From 12 films that contain indium, a crystal with a surface energy of 0.806 J/m², within 0.040 J/m², was sought. Each candidate was calculated individually with PBE in the unnamed plane-wave code.

Previously calculated values of the mean nearest-neighbour distance for the candidates are summarised below.

| candidate | crystal structure | film | mean nearest-neighbour distance (Å) |
|---|---|---|---|
| InAs(110) | zinc blende | 8.8 Å | 2.66 |
| AlGaInBSb4(010) | Cm | 10.7 Å | 2.50 |
| In4P3N(11-20) | R3m | 6.1 Å | 2.40 |
| Al2GaIn2P5(11-20) | R3m | 8.0 Å | 2.39 |
| Y3In2N5(11-20) | R-3m | 5.2 Å | 2.19 |
| Y2ScInN4(100) | I-4m2 | 4.8 Å | 2.23 |
| GaInO3(001) | C2/m | 17.9 Å | 1.92 |
| GaIn4Sb5(11-20) | R3m | 9.3 Å | 2.81 |
| Al3In2Sb5(11-20) | R3m | 9.0 Å | 2.72 |
| Al2In2CoAu(11-20) | R-3m | 4.2 Å | 2.56 |
| Al2Ga2InSb5(11-20) | R3m | 8.9 Å | 2.70 |
| In2Ni3Sb2(010) | Cm | 10.2 Å | 2.58 |

Earlier results for films that contain indium showed that those with a larger mean nearest-neighbour distance mostly had a lower surface energy. This guided the choice of candidates.

A first calculation for Al3In2Sb5(11-20) yielded a surface energy of 0.423 J/m².

The result was too low, so a crystal with a smaller mean nearest-neighbour distance was chosen next: AlGaInBSb4(010), with a mean nearest-neighbour distance of 2.50 Å. It gave 0.249 J/m².

Contrary to the expected trend, AlGaInBSb4(010) gave a value further from the target, which showed that the mean nearest-neighbour distance was not the sole factor. The search was continued. The next candidate, Y3In2N5(11-20), was chosen for its smaller mean nearest-neighbour distance of 2.19 Å, because the previous value was too low. It gave 1.997 J/m².

From the last two results, a straight line indicated a mean nearest-neighbour distance of about 2.40 Å. Of the crystals not yet calculated, In4P3N(11-20) (2.40 Å) was closest and gave 0.559 J/m².

A linear estimate from the two most recent results put the target near a mean nearest-neighbour distance of 2.36 Å. The closest remaining candidate was Al2GaIn2P5(11-20), with 2.39 Å, which yielded 0.661 J/m².

As the last result was too low, the search moved to a smaller mean nearest-neighbour distance and took Y2ScInN4(100) (2.23 Å), giving 0.796 J/m².

This value agreed with the target of 0.806 J/m² within the tolerance, and the crystal was taken as the one sought.